AlBN2 (P3m1): determination of the thickness of a film with (11-20) faces that yields a target minimum direct gap

For AlBN2 (P3m1), the thickness of a film with (11-20) faces is varied until the minimum direct gap comes within 0.030 eV of 2.555 eV, with each setting calculated in GPAW at the r2SCAN level. Calculations can be performed only at 4.3, 5.7, 7.1 and 8.6 Å.

The first run is made at 7.1 Å and gives 3.004 eV. As the value exceeds the target and the direction of change is not yet known, a further run at 4.3 Å is carried out. It yields 2.552 eV. This is within the tolerance around the target of 2.555 eV, and the search is ended after two runs.